**Worked solution: matching the density of TiTaSiGe (Pmmm) by choice of biaxial strain in the (001) plane**

Here I determine the biaxial strain in the (001) plane at which TiTaSiGe (Pmmm) reaches a density of 8.42 g/cm³, within 0.02 g/cm³, by calculation with rev-vdW-DF2 in CP2K. Runs are only possible at -2, -1, 0, +1 and +2 %.

I start at 0 %, which gives 8.59 g/cm³. +1 % is the next setting I try, because the value is too high and stretching a crystal usually lowers its density. It yields 8.50 g/cm³. A straight line through the last two runs reaches the target at about +1.9 %. The nearest available setting is +2 %, which gives 8.41 g/cm³. I am now within the tolerance of the target and stop after three runs.

The table below lists every run I made, in the order I made them.

<table>
<tr><th>strain (%)</th><th>density (g/cm³)</th></tr>
<tr><td>0</td><td>8.59</td></tr>
<tr><td>1</td><td>8.50</td></tr>
<tr><td>2</td><td>8.41</td></tr>
</table>